For CdCuPb2O4 (P4/mmm), which pressure gives a density of 8.48 g/cm³ within 0.06 g/cm³? Calculations with MACE-MPA-0 in MACE 0.3.16 answer this. The run grid is fixed at 0, 1.5, 3 and 6 GPa. Points between these settings cannot be run.

We begin at 0 GPa and get 7.98 g/cm³. The last result was too low. The next step follows because pressure raises the density. It is 3 GPa, which gives 8.31 g/cm³. By a straight line through the last two results, the target lies at about 4.5 GPa. Closest setting: 6 GPa. It gives 8.62 g/cm³. No available setting hits the target. 8.48 g/cm³ lies between the results of the adjacent settings 3 GPa and 6 GPa, and both are outside the tolerance. The nearer one is 6 GPa, at 8.62 g/cm³. A linear estimate places the target at about 4.6 GPa.